## Screening crystals that contain scandium by elastic constant C12

The question here is which of 16 crystals that contain scandium has an elastic constant C12 of 83.61 GPa, within 5.00 GPa. We calculate the elastic constant C12 one candidate at a time, with PBEsol in the unnamed plane-wave code.

The table below lists the formation energy of each candidate, taken from earlier calculations.

```
candidate              formation energy (eV/atom)
LuScO3 (R-3c)                              −3.364
LaScIn2O6 (P-6m2)                          −2.302
Sc2AlN3 (P4/mmm)                           −1.711
YScIn2N4 (R-3m)                            −0.862
YSc2InN4 (I-4m2)                           −1.389
Sc2AlInO6 (R3)                             −2.935
ScAlN2 (P4/mmm)                            −1.538
ScNiSb (half-Heusler)                      −0.951
ScGaO3 (R32)                               −2.724
YSc2GaN4 (I4/mmm)                          −1.416
Sc4InN5 (R-3m)                             −1.601
ScPdSb (half-Heusler)                      −1.075
Y2ScAlO6 (R3)                              −3.380
ScHfTaO6 (P4_2nm)                          −3.330
Sc2Ga2As3N (I4/mmm)                        −0.654
Sc3AuRu2 (P4/mmm)                          −0.691
```

Earlier results for crystals that contain scandium show that those with a higher formation energy mostly have a lower elastic constant C12. This guides which candidate to try next.

Our first calculation is for ScGaO3, with a result of 161.96 GPa.

Above target. Going to a higher formation energy, we calculate ScPdSb (−1.075 eV/atom) and get 84.88 GPa.

This is the crystal we were looking for, and the search ends here.